We have been determining, by calculation with PBE in VASP 6.6.1, which pressure gives Sr2ZnMoO6 (Fm-3m) a volume per atom of 12.65 Å³ to within 0.03 Å³. Only the settings 0, 2.5, 5 and 7.5 GPa were available for runs, and no values between them have been computed.

The search opened with a run at 0 GPa, which gave 12.89 Å³.

Since pressure lowers the volume per atom, and the value found so far was too high, the search shifted to 2.5 GPa, where the result was 12.66 Å³. That is close enough to the target of 12.65 Å³, and no further runs were needed.